## How the biaxial strain in the (010) plane controls the minimum direct gap of ScTaPb2O6 (Amm2)

We want the biaxial strain in the (010) plane at which ScTaPb2O6 (Amm2) has a minimum direct gap of 2.957 eV, give or take 0.001 eV. To find it we run PBEsol calculations with the unnamed plane-wave code. Now, runs can be done at 0, +1.2, +2.4 and +3.6 %, but not at any other setting.

The first run is at +3.6 %, and it comes out at 2.961 eV. The first run lay at the limit of the available settings, and its value is too high. Of the settings left, +2.4 % is taken next. The result is 2.959 eV.

From the last two runs, a straight line suggests about +1.2 %. So +1.2 % is next, being the nearest we have, and it comes out at 2.957 eV. That is within the tolerance of the target, so the search stops here.

Putting it all in one place, the table shows the runs from above in the same order as they were carried out.

| strain (%) | minimum direct gap (eV) |
|---|---|
| 3.6 | 2.961 |
| 2.4 | 2.959 |
| 1.2 | 2.957 |